Among 10 crystals of space group Fmmm, we looked for one with a minimum direct gap of 4.811 eV, within 0.200 eV. The minimum direct gap was calculated with r2SCAN in GPAW, candidate by candidate.

Each candidate came with a known mean atomic mass, shown below.

```
candidate      mean atomic mass (u)
HfSiO4                        45.10
Rb2Pt3S4                      98.27
SnSiO4                        35.13
Rb2Ni3S4                      52.81
SiGeO4                        27.45
GaInTeS                       86.05
Cs2Pd2PtS4                    89.11
In2TeSe                      109.05
Cs2PdPt2Se4                  119.81
HfSiGe2Sn4O16                 45.11
```

Among crystals of space group Fmmm, a higher mean atomic mass had mostly gone with a smaller minimum direct gap in earlier results. We used this to choose.

We started with In2TeSe. It gave 0.147 eV. That was too low. So a crystal with a lower mean atomic mass came next: SiGeO4, with 27.45 u. It gave 4.893 eV. This crystal met the target of 4.811 eV. The search ended.